Calculations with PBEsol in Quantum ESPRESSO 7.5 were used to determine at which pressure the volume per atom of TiSi2C3 (P3m1) comes to 10.665 Å³, within 0.050 Å³. Runs are available at 0, 5, 10, 15 and 20 GPa and at no other settings, which means the setting in question can only be one of these.

The first run, at 10 GPa, gives 10.140 Å³. It is known that pressure lowers the volume per atom. With the current value too low, this pointed the search toward 5 GPa, and the run there gave 10.390 Å³. From a straight line through the last two runs, the target should be reached at about −0.5 GPa. The next run is therefore made at 0 GPa, the nearest setting available, and gives 10.669 Å³. This lies within the tolerance, so the search ends here after three runs.